At which strain along [0001] under uniaxial stress does the volume per atom of LiBiCl6 (R-3) come to 24.51 Å³, within 0.01 Å³? This is determined with PBEsol in VASP. No settings other than -1, 0, +1 and +2 % were considered in the runs.

The search is started at 0 %, which gives 24.54 Å³. So far the value is too high. -1 % is tried next, since stretching a crystal usually gives it more volume. It gives 24.51 Å³. The target is thus met within the tolerance after two runs.